Target: an electron affinity of 4.828 eV for HgS (zinc blende), within 0.020 eV. Setting varied: thickness of a film with (110) faces. Method: PBEsol in GPAW 26.7.0. Only the settings 6.3, 8.4, 10.4 and 12.5 Å can be used here, so any value in between has to be judged from these runs.

We start at 10.4 Å. This gives 4.986 eV. The value is above the target. With only one point we cannot tell the direction, so we try 12.5 Å, which gives 5.084 eV. Since the last step went the wrong way, we go to the other side, to 6.3 Å, and get 4.655 eV. Between 6.3 Å and 10.4 Å the value crosses the target, so we run at 8.4 Å and get 4.820 eV. That meets the target within the tolerance, which ends the search after four runs.